## Which strain along a shortest lattice vector under uniaxial stress gives Bi2Te3 (single layer) the wanted band gap

Finding the strain along a shortest lattice vector under uniaxial stress at which the band gap of Bi2Te3 (single layer) is 0.90 eV, within 0.01 eV, took several RPBE+D3 calculations in GPAW 26.7.0, which I describe below. For the structures, I took the ones previously relaxed with PBEsol. Bear in mind that the calculations can be set up at 0, +1, +2 and +3 % and at no other settings.

I started at 0 % and got 1.06 eV.

With the first run at the very end of the range and its value too high, there was just one direction left to go. +2 % came next and gave 0.96 eV.

The last two runs, joined by a straight line, point to about +3.2 %. I ran the nearest setting available, +3 %, which came out at 0.90 eV.

Since this lies within the tolerance, the search was complete after three runs.

All of the runs described so far are listed below, from first to last.

```
strain (%),band gap (eV)
0,1.06
2,0.96
3,0.90
```